My aim was to find a crystal among 12 crystals of space group Cmmm that contain copper with a density of states near the Fermi level of 0.704 states/eV per atom, allowing a deviation of 0.030 states/eV per atom. Each candidate was calculated separately with PBEsol in FLEUR MaX-R8.1. The candidates and their known mean atomic mass are given in the following table.

```
candidate,mean atomic mass (u)
Al4CuRh,45.7
CuIr,127.9
Al4CuPt,61.1
TaAlCu,90.5
Zr3Cu2Rh,83.9
Al4NiCu,38.4
MnCu3,61.4
CuRh,83.2
Al4CuAg,46.6
CoCu3,62.4
Al4CuIr,60.6
Cu3Rh,73.4
```

I chose the next candidate based on earlier results for crystals of space group Cmmm that contain copper, where a higher mean atomic mass usually comes with a higher density of states near the Fermi level.

1. The search started with Al4CuAg, whose density of states near the Fermi level turned out to be 0.301 states/eV per atom.
2. The value was too low. I therefore picked CuRh, with a higher mean atomic mass of 83.2 u, and got 1.271 states/eV per atom.
3. The straight line through the two most recent results meets the target at a mean atomic mass of about 61.8 u. The nearest candidate still left was MnCu3 (61.4 u), which gave 0.473 states/eV per atom.
4. I drew a straight line through my last two results, which reaches the target at a mean atomic mass of roughly 67.7 u. I therefore chose CoCu3, whose mean atomic mass is 62.4 u, and got 0.695 states/eV per atom.

So this is the crystal I was searching for, and I stopped at this point.